The aim is to find the share of In replaced by Sc at which NaInS2 (R-3m) has a longitudinal speed of sound of 5.56 km/s (tolerance 0.07 km/s). Calculations were run with PBEsol in VASP. The available settings are limited to 0, 33.3, 66.7 and 100 %.

Run 1 is at 0 % and gives 4.79 km/s. An undershoot at the very first run, which used the outermost setting, leaves a single direction open. Moving one step in that direction, to 66.7 %, gives 5.52 km/s. This meets the target within the tolerance, and the search finished after two runs.